We want to find the number of layers that brings the minimum direct gap of WO2 (P6_3/mmc) to 1.92 eV, within 0.02 eV. The minimum direct gap is calculated with rev-vdW-DF2, using VASP. Calculations can be run only at the following settings: 1, 2, 3 and 4 layers.

Starting at 3 layers, the calculation gives 1.62 eV.

That is below the target, but one point does not tell which way to go. A run at 2 layers gives 1.71 eV.

Going the same way, further than before, the run at 1 layer gives 1.93 eV.

This is within the tolerance, so the search ends here after three runs.

The following table gives each run in turn, in the same order as the calculations were done.

| layers | minimum direct gap (eV) |
|---|---|
| 3 | 1.62 |
| 2 | 1.71 |
| 1 | 1.93 |